Matching a target effective electron mass within a set of crystals of space group P4/mmm that contain arsenic

The goal is an effective electron mass of 0.36 mₑ, within 0.01 mₑ, among 11 crystals of space group P4/mmm that contain arsenic. The candidates are calculated one by one with r2SCAN in VASP.

From previous calculations we already know the band gap of each candidate. These values are listed here.

| candidate | band gap (eV) |
|---|---|
| KMg4As2P | 1.5 |
| CaMg2AsN | 0.4 |
| SrCa2AsN | 0.7 |
| NaMg4As2P | 1.2 |
| CsMg4AsN2 | 0.9 |
| Li6SbAs | 1.3 |
| NaLaAsI | 0.5 |
| Li6BiAs | 0.9 |
| SrCa2AsBr3 | 1.7 |
| KZn4As3 | 0.4 |
| Sr2CaAsBr3 | 1.8 |

Earlier results for crystals of space group P4/mmm that contain arsenic show that those with a larger band gap mostly have a larger effective electron mass, and this guides which candidate to try next.

For CsMg4AsN2, the first candidate, the calculation yields 0.21 mₑ.

Because the result is too low, we choose KMg4As2P next, whose band gap of 1.5 eV is larger. Its value is 0.40 mₑ.

From a straight line through the previous two points, the target should correspond to a band gap near 1.4 eV. Li6SbAs, with 1.3 eV, is the closest candidate left and comes out at 0.37 mₑ.

This is the crystal we were looking for, so the search ends here, after three runs.